## Finding a crystal with a wanted maximum atomic spin moment among crystals that contain platinum

The question here is which of 8 crystals that contain platinum has a maximum atomic spin moment of 0.99 μB, within 0.09 μB. The maximum atomic spin moment is calculated one candidate at a time with RPBE in SIESTA 5.4.2. The mean nearest-neighbour distance of each candidate is already known from earlier calculations and is listed in the table below.

```
candidate    structure  mean nearest-neighbour distance (Å)
FeNiPt2         P4/mmm                                 2.69
Co2Ni2PtSi3         Pm                                 2.35
FePt         CsCl type                                 2.67
CoPd4PtSi3          Pm                                 2.47
CoPt         CsCl type                                 2.64
Fe2Pd9Pt        P4/mmm                                 2.74
Fe2Ni9Pt        P4/mmm                                 2.52
MnFePt6         P4/mmm                                 2.78
```

For crystals that contain platinum, previous calculations suggest that a larger mean nearest-neighbour distance usually goes together with a larger maximum atomic spin moment. The search made use of this trend.

1. For the first candidate, Fe2Ni9Pt, the calculated maximum atomic spin moment is 3.01 μB.
2. The result lies above the target, so Co2Ni2PtSi3 is tried next, as its mean nearest-neighbour distance is smaller (2.35 Å). It gives 0.99 μB.

The result is within the tolerance, which means this crystal is the answer, found after two runs.